Maximum zone-centre phonon frequency without LO shift of La2SO2 (P-3m1) as a function of biaxial strain in the (0001) plane

The aim was to find the biaxial strain in the (0001) plane that brings the maximum zone-centre phonon frequency without LO shift of La2SO2 (P-3m1) to 422.1 cm⁻¹, within 1.0 cm⁻¹. I calculated it with LDA in CP2K. Calculations are possible at 0, +1.5, +3 and +4.5 % only, and at no other setting.

The first run, at 0 %, gives 415.9 cm⁻¹. The first run was at an extreme setting and gave a value that was too low. Only settings on one side of it remain, so I continued with +1.5 %, which gives 422.3 cm⁻¹.

The result meets the target of 422.1 cm⁻¹ within the tolerance, so the search ends after two runs. Interpolated between the runs, the value of exactly 422.1 cm⁻¹ lies at about +1.45 %.